The aim is to find the thickness of a film with (100) faces at which the ionisation energy of GaAlN2 (P-4m2) equals 5.69 eV to within 0.02 eV. Calculations were performed with r2SCAN in VASP. Within this data set, the setting takes the values 4.7, 7.9, 11 and 14.1 Å only.

A first run was made at 4.7 Å. It gives 5.49 eV.

An end setting was used first and its value is too low. Only one side is left to search, and 7.9 Å comes next, with 5.70 eV.

This is within the tolerance, and the search ends after two runs.